Search over pressure for Cu3Ru5 (Im-3m). Target mean nearest-neighbour distance: 2.555 Å within 0.002 Å. Each run is a SevenNet-0 calculation in SevenNet 0.13.0. Calculations can be done for 0, 2, 4, 6 and 8 GPa and for no other settings.

First setting 0 GPa. The value comes out as 2.587 Å. The result is too high. From physics, pressure usually brings the atoms closer together. That points to 4 GPa as the next setting. 4 GPa gives 2.567 Å. Drawing a straight line through the two latest runs points to about 6.4 GPa. So the next run is at 6 GPa, which gives 2.558 Å. Right direction, too short a step. Next: 8 GPa. Result: 2.549 Å. The target of 2.555 Å is not met by any setting. It lies between the results for 6 GPa and 8 GPa. Both miss the tolerance. 6 GPa gives the closest value, 2.558 Å. Interpolation suggests about 6.7 GPa.